Setting the lattice parameter b of Bi3SbTe6 (single layer) by share of Te replaced by Se

At what share of Te replaced by Se does the lattice parameter b of Bi3SbTe6 (single layer) reach 7.2393 Å, within 0.0200 Å? We answer this with PBEsol calculations in VASP 6.6.1. Calculations can only be run at the following settings: 0, 33.3, 50, 83.3 and 100 %.

Starting at 33.3 %, we obtain 7.3438 Å. The value is above the target. With only one point the direction is unclear, so a second run at 50 % was made, giving 7.2456 Å. This is close enough to 7.2393 Å, and the search ends after two runs.